# Finding the biaxial strain in the (001) plane that gives SiGe2 (I4_1/amd) a specified maximum zone-centre phonon frequency without LO shift

At which biaxial strain in the (001) plane does the maximum zone-centre phonon frequency without LO shift of SiGe2 (I4_1/amd) come to 382 cm⁻¹, within 1 cm⁻¹? Calculations with PBEsol, carried out in GPAW, are used to answer this. Calculations can be carried out only at the following settings: 0, +1, +2 and +3 %.

The search begins at 0 %, where the result is 400 cm⁻¹. The first run, at the extreme setting, gave a value that was too high, which leaves only one direction open. The run at +2 % comes next and yields 388 cm⁻¹. Taking the last two runs and assuming a straight line, the target is expected near +3.0 %. The nearest possible setting is +3 %, and it gives 382 cm⁻¹. This is within the tolerance, and the search ends here.